## Finding a chosen defect formation energy among point defects in crystals that contain scandium

Which of these 13 point defects in crystals that contain scandium has a defect formation energy of -4.377 eV, within 0.600 eV? The defect formation energy is calculated with PBEsol in VASP, one candidate at a time. From earlier calculations, the candidates have the following values of outward shift of the neighbours.

```json
[
  {"candidate": "ScNbGe2O8", "crystal structure": "I-4", "defect": "Nb-on-Ge antisite (site 1 of 2), cell of 24 atoms", "mean outward shift of neighbours (Å)": 0.09},
  {"candidate": "ScZrCu2", "crystal structure": "P4/mmm", "defect": "Zr vacancy, cell of 31 atoms", "mean outward shift of neighbours (Å)": -0.01},
  {"candidate": "ScInCu2O4", "crystal structure": "P-3m1", "defect": "In-on-Cu antisite, cell of 32 atoms", "mean outward shift of neighbours (Å)": 0.15},
  {"candidate": "YSc2InN4", "crystal structure": "P2/m", "defect": "Y vacancy, cell of 31 atoms", "mean outward shift of neighbours (Å)": 0.11},
  {"candidate": "ScNbSi2O8", "crystal structure": "I-4m2", "defect": "Nb-on-Si antisite (site 2 of 2), cell of 36 atoms", "mean outward shift of neighbours (Å)": 0.17},
  {"candidate": "Sc3InN4", "crystal structure": "I4/mmm", "defect": "Sc vacancy (site 1 of 2), cell of 31 atoms", "mean outward shift of neighbours (Å)": 0.14},
  {"candidate": "YScO3", "crystal structure": "C2/m", "defect": "Y vacancy, cell of 29 atoms", "mean outward shift of neighbours (Å)": 0.16},
  {"candidate": "Sc2AlIn3N6", "crystal structure": "Pm", "defect": "N vacancy (next to 2 Al, 3 In and 1 Sc), cell of 23 atoms", "mean outward shift of neighbours (Å)": 0.03},
  {"candidate": "Sc2AlInN4", "crystal structure": "P2/m", "defect": "Sc-on-In antisite, cell of 32 atoms", "mean outward shift of neighbours (Å)": -0.05},
  {"candidate": "Sc2AlN3", "crystal structure": "P-3m1", "defect": "Al vacancy, cell of 23 atoms", "mean outward shift of neighbours (Å)": 0.12},
  {"candidate": "ScBiTe2Se", "crystal structure": "–", "defect": "Bi vacancy, sheet, cell of 19 atoms", "mean outward shift of neighbours (Å)": 0.01},
  {"candidate": "ScBiSO2", "crystal structure": "P-6m2", "defect": "Sc-on-Bi antisite, cell of 30 atoms", "mean outward shift of neighbours (Å)": -0.13},
  {"candidate": "Sc2AlGaN4", "crystal structure": "I-4", "defect": "Ga vacancy, cell of 31 atoms", "mean outward shift of neighbours (Å)": 0.43}
]
```

Earlier results for point defects in crystals that contain scandium show that those with a larger outward shift of the neighbours mostly have a higher defect formation energy, which helps guide the choice. The first candidate is the Y vacancy in YScO3, and its defect formation energy comes out as 13.247 eV. To bring the value down, a crystal with a smaller outward shift of the neighbours is needed. The Sc-on-Bi antisite in ScBiSO2, with an outward shift of the neighbours of -0.13 Å, gives -5.471 eV. A linear estimate based on the last two results gives an outward shift of the neighbours of about -0.11 Å. Since the Sc-on-In antisite in Sc2AlInN4 is nearest among those left, at -0.05 Å, it is calculated next and gives -4.628 eV. This meets the target: the Sc-on-In antisite in Sc2AlInN4, with -4.628 eV, found after three runs.